I looked for a crystal among 10 crystals that contain aluminium with a minimum direct gap of 0.804 eV, within 0.050 eV, calculating the minimum direct gap for one candidate at a time with PBE+D3 in GPAW. All calculations used structures that had previously been relaxed with PBE. For all candidates, the mean atomic mass is known beforehand. The values are listed below.

<table>
<tr><th>candidate</th><th>mean atomic mass (u)</th></tr>
<tr><td>AlGa5P6 (P3m1)</td><td>47</td></tr>
<tr><td>Al2SbAs (R3m)</td><td>63</td></tr>
<tr><td>AlGaS3 (C2/m)</td><td>39</td></tr>
<tr><td>AlGaInP3 (Imm2)</td><td>51</td></tr>
<tr><td>Al5GaN6 (P31m)</td><td>24</td></tr>
<tr><td>AlGa2As2P (P3m1)</td><td>58</td></tr>
<tr><td>AlIn3O6 (Cm)</td><td>47</td></tr>
<tr><td>Al3GaSb4 (P-43m)</td><td>80</td></tr>
<tr><td>AlGaSbP (R3m)</td><td>62</td></tr>
<tr><td>AlBAs2 (P-4m2)</td><td>47</td></tr>
</table>

To choose among the candidates, I relied on earlier results for crystals that contain aluminium: in these, the minimum direct gap is mostly smaller where the mean atomic mass is higher.

The minimum direct gap of AlGaInP3, the first candidate, is 1.382 eV.

To bring the result down, I turned to AlGaSbP, which has a higher mean atomic mass of 62 u. Its result is 0.305 eV.

From a linear estimate based on the last two results, the target corresponds to a mean atomic mass near 57 u. The closest remaining candidate is AlGa2As2P, with 58 u. Its result is 0.810 eV.

The search therefore ends here, with this crystal as the one sought.